Which of 16 crystals of space group P3m1 has a minimum optical phonon frequency of 33.2 cm⁻¹, within 3.0 cm⁻¹? The candidates were calculated one at a time with PET-OMat-S in UPET 0.3.1 to answer this.

The table below lists the bulk modulus of each candidate, as known from earlier calculations.

```
candidate   bulk modulus (GPa)
Ni4Cu5Sn3               135.88
Ga3P2N                   87.47
SiPb3Se                  26.28
Ge3Pb2C3                 78.41
TiWC                    223.34
MgCd2HgS4                52.74
Al3CoPt4                170.25
ZrHf3Nb2N6              253.08
NbCrMo2C2               235.13
Zr2WMo3N6               293.40
CdZnS2                   58.87
Ge2PbC3                 130.90
VCoRuSi6                142.61
NiIrRu                  264.30
CdCuS2                   61.90
AlIn5P6                  61.46
```

Earlier results for crystals of space group P3m1 show that those with a higher bulk modulus mostly have a higher minimum optical phonon frequency, and this guided the choice of candidates.

For NiIrRu, the first candidate, the calculated minimum optical phonon frequency is 107.1 cm⁻¹.

Being too high, the result leads to Ge2PbC3, a candidate with a lower bulk modulus of 130.90 GPa. Its calculation gives 77.5 cm⁻¹.

The value is too high, which points to a crystal with a lower bulk modulus, and SiPb3Se, whose bulk modulus is 26.28 GPa, yields 19.1 cm⁻¹.

A straight line through the last two results puts the target at a bulk modulus of about 51.54 GPa. Of the candidates left, MgCd2HgS4 comes nearest, at 52.74 GPa, and it gives 25.7 cm⁻¹.

A linear estimate based on the last two results suggests a bulk modulus of about 82.81 GPa. The nearest remaining candidate is Ge3Pb2C3, at 78.41 GPa, with a result of 31.4 cm⁻¹.

This crystal meets the target within the tolerance and ends the search.